# Screening crystals of space group Imm2 that contain oxygen by minimum direct gap

Among 12 crystals of space group Imm2 that contain oxygen, I search for a minimum direct gap of 3.86 eV within 0.10 eV, using HSE06 in VASP for one candidate after another. The geometries used here had been relaxed with PBEsol in advance. The table gives the known mean atomic mass of each candidate.

```
candidate,mean atomic mass (u)
CaSc2TiO6,27.39
Sn2Pb4P2O13,63.63
TaNbAl2O8,37.98
Ta2Sn2Pb4O13,77.91
NaNO2,17.25
SrSc2TiO6,32.14
BaSrZr2O6,50.34
Cd3Pb5O8,93.83
TiSiO4,23.32
YScAl2O6,28.38
BaSrTi2O6,41.67
BaSrPb2O6,73.53
```

For crystals of space group Imm2 that contain oxygen, a higher mean atomic mass has mostly gone with a smaller minimum direct gap in earlier results, and this guided my choice.

Starting with Ta2Sn2Pb4O13, I obtain a minimum direct gap of 3.00 eV. To bring the value up, I pick Sn2Pb4P2O13, with a lower mean atomic mass (63.63 u), and get 2.69 eV. The result for Sn2Pb4P2O13 moved away from the target, against the rule of thumb, so the mean atomic mass is not all that counts. I continue the search. To bring the value up, I pick BaSrTi2O6, with a lower mean atomic mass (41.67 u), and get 3.42 eV. The last two results, joined by a straight line, suggest a mean atomic mass of about 28.43 u. I take YScAl2O6 (28.38 u) as the nearest candidate left and get 5.65 eV. From a straight line through the last two points, the target should lie at a mean atomic mass of about 39.05 u. Among the remaining crystals, TaNbAl2O8 at 37.98 u is closest. It gives 3.83 eV. This crystal meets the target of 3.86 eV, which ends the search.